**A screen of films with (0001) faces by work function**

Our aim was to find a candidate among 10 films with (0001) faces with a work function within 0.04 eV of 3.88 eV. The calculations were done one crystal at a time in VASP 6.6.1 with PBE.

Earlier calculations give us the mean nearest-neighbour distance of each candidate, listed in the following table.

```
candidate     crystal structure                     film  mean nearest-neighbour distance (Å)
LiAg2(0001)               P-3m1                   20.4 Å                                2.762
NbSi2(0001)              P6_222                    4.4 Å                                2.585
WSn2(0001)               P6_222                   12.5 Å                                2.804
Zr(0001)                 P6/mmm                    5.2 Å                                2.893
Cu3Sn(0001)            P6_3/mmc                    4.3 Å                                2.626
CrW4(0001)                 R-3m                   13.5 Å                                2.617
Co5Ag2(0001)                  –  14 Å, Ag at the surface                                2.453
Mg3Cd(0001)            P6_3/mmc                    7.7 Å                                3.137
Ru(0001)                    hcp                   12.9 Å                                2.614
LuY(0001)                     –   11 Å, Y at the surface                                3.428
```

Previous results for films with (0001) faces suggest that the mean nearest-neighbour distance and the work function tend to move in opposite directions: a larger mean nearest-neighbour distance mostly means a smaller work function. We let this guide our choice.

1. First we calculated LuY(0001): 3.32 eV.
2. The value is below the target, so we picked Mg3Cd(0001), which has a smaller mean nearest-neighbour distance (3.137 Å). Its result is 3.85 eV.

That is close enough, so this is the one.